For TiPbTeO2 (I4mm) we ask which pressure gives a lattice parameter c of 12.313 Å within 0.060 Å. The answer comes from a series of PBEsol calculations carried out in the unnamed code. Our choice is restricted to 0, 5, 10 and 20 GPa, because these are the only settings at which a run can be done.

We begin with 0 GPa, which gives 13.015 Å. The value so far is too high. Since pressure usually shortens the lattice parameters, the next run uses 5 GPa, which gives 12.642 Å. From the last two runs, a straight line suggests 9.4 GPa. We take the nearest available setting, 10 GPa, and obtain 12.351 Å. With this, we are within the tolerance of the target, and no further runs are needed.